Targeting a given shear modulus within crystals that contain titanium

Which of 14 crystals that contain titanium has a shear modulus of 79.03 GPa within 4.00 GPa? To answer this, the shear modulus was calculated candidate by candidate using PET-OMAD-S in UPET.

Earlier calculations give the following values of the mean nearest-neighbour distance for the candidates.

<table>
<tr><th>candidate</th><th>structure</th><th>mean nearest-neighbour distance (Å)</th></tr>
<tr><td>TiNbMo4</td><td>P2/m</td><td>2.685</td></tr>
<tr><td>Ti4NbN5</td><td>C2/m</td><td>2.100</td></tr>
<tr><td>ZrTiVN3</td><td>I4mm</td><td>2.052</td></tr>
<tr><td>HfTiSiGe</td><td>Pmm2</td><td>2.623</td></tr>
<tr><td>Mg2TiGeSe6</td><td>R3</td><td>2.555</td></tr>
<tr><td>TiTaNbAl5</td><td>P4/mmm</td><td>2.773</td></tr>
<tr><td>Zr2TiOs3</td><td>P-3m1</td><td>2.730</td></tr>
<tr><td>Ti4ZnSnN2</td><td>P-6m2</td><td>2.265</td></tr>
<tr><td>Ti2Ta2NbSi5</td><td>R3m</td><td>2.529</td></tr>
<tr><td>TiAlCu</td><td>P3m1</td><td>2.647</td></tr>
<tr><td>HfTi2NbN4</td><td>P-6m2</td><td>2.148</td></tr>
<tr><td>TiNbAlC</td><td>P-6m2</td><td>2.304</td></tr>
<tr><td>Ti3VCN</td><td>Imm2</td><td>2.015</td></tr>
<tr><td>TiAl2Ru</td><td>F-43m</td><td>2.646</td></tr>
</table>

Within crystals that contain titanium, earlier results link a larger mean nearest-neighbour distance to a lower shear modulus in most cases. The candidates were chosen on this basis.

First, Ti2Ta2NbSi5 was calculated. The result is 45.53 GPa. The value lies below the target. Ti4ZnSnN2, whose mean nearest-neighbour distance is smaller at 2.265 Å, was calculated next and gives 78.86 GPa. With this result within the tolerance, the search is complete. It required two runs.